### Which of the crystals that contain boron has the wanted bulk modulus?

We have 11 crystals that contain boron and want one with a bulk modulus of 167 GPa, within 7 GPa. The bulk modulus is calculated for one candidate at a time, with PBEsol using Quantum ESPRESSO. The following table shows the volume per atom of the candidates, as found in earlier calculations.

```
candidate  structure  volume per atom (Å³)
Ti2VB6          R-3m                 8.127
BP         rock salt                 9.872
Zr2VB6          R-3m                 9.355
MgB2C2         P-3m1                 7.342
ZrV2B6          R-3m                 8.551
AlB2N3         I-4m2                 7.279
Sc3TlB         Pm-3m                19.845
B4PN3             Pm                 7.264
GaBP2           P3m1                15.569
B6Sb            R-3m                10.215
Hf2VB6          R-3m                 9.141
```

Since earlier results for crystals that contain boron show that a larger volume per atom mostly goes with a lower bulk modulus, we can use the volume per atom to guide the choice.

Our first choice is Zr2VB6, and its bulk modulus turns out to be 257 GPa. Too high. B6Sb, with a larger volume per atom of 10.215 Å³, comes next. It yields 166 GPa. Since the result lies within the tolerance of the target, this is the crystal we were searching for.